Reaching a chosen film height in InBiTeSe2 (single layer) by adjusting biaxial strain in its plane

For InBiTeSe2 (single layer), we search for the biaxial strain in its plane that yields a film height of 6.92 Å, allowing a deviation of 0.01 Å. Each trial is a calculation with PBEsol in Quantum ESPRESSO. Runs can be made at -1, -0.5, 0, +0.5 and +1 %, but not at values in between or beyond these.

A first calculation at −0.5 % returns 6.99 Å. The result is too high, but a single run leaves the direction open. A second calculation at +0.5 % gives 6.92 Å. Since this is within the tolerance, no further runs are needed, and the search ends after two runs.